Finding the biaxial strain in the (100) plane that gave ZrTiPd2Si4 (Pm) a set in-plane stress

Task: find the biaxial strain in the (100) plane at which the in-plane stress of ZrTiPd2Si4 (Pm) reached 1.46 GPa, within 0.30 GPa. Calculations were run with PBEsol in GPAW 26.7.0. Settings available for the runs: -2, -1, +1 and +2 %. Nothing in between could be run.

First run at −1 %: −1.75 GPa. Result too low. Because more stretching needs more tensile stress, the search moved to +1 %, which returned 1.59 GPa. The search ended here, since the result was inside the tolerance. Total: two runs.